## Picking out one of the crystals that contain antimony by its effective electron mass

The question is which of 9 crystals that contain antimony has an effective electron mass of 0.275 mₑ, within 0.007 mₑ. The effective electron mass is calculated for one candidate at a time with LDA in GPAW with local orbitals. Before these calculations, all structures had been relaxed with rev-vdW-DF2.

The candidates and their band gaps, as obtained in earlier calculations, are as follows:

```
candidate      structure  band gap (eV)
BiSbSe2S              Cm          0.352
GeBi2Sb2S7         P-3m1          0.371
Bi2Sb2Te3SeS2         Cm          0.526
GeBi3SbTe7          P3m1          0.334
Ge2BiSbTe5          P3m1          0.390
BiSbTeSeS             Cm          0.419
BiSbTe2S              Cm          0.548
GeBiSb3S7           P3m1          0.345
Bi2Sb2TeSe3S2         Cm          0.450
```

Since earlier results for crystals that contain antimony show that a larger band gap mostly comes with a larger effective electron mass, that relation is used to decide which candidate to try. For the first candidate, Bi2Sb2Te3SeS2, the calculated effective electron mass is 0.300 mₑ. That is too high, so the next candidate should have a band gap that is smaller: Bi2Sb2TeSe3S2, with 0.450 eV. It gives 0.273 mₑ. This is the crystal we were looking for, so the search stops here.